The aim is to find the biaxial strain in the (11-20) plane at which the electron–phonon coupling constant of NbB2 (P6/mmm) reaches 0.719, within 0.005. Calculations with PBEsol in the unnamed code are used. The available settings are limited to -1, 0, +1 and +2 %.

At 0 %, the first run yields 0.686. The value is too low. With a single run the direction is unclear, so a second run is made at +2 %. It gives 0.753.

A straight line through the two latest results meets the target near +1.0 %, so +1 % is run next. It gives 0.717. The result meets the target of 0.719 within tolerance, so the search stops here, after three runs.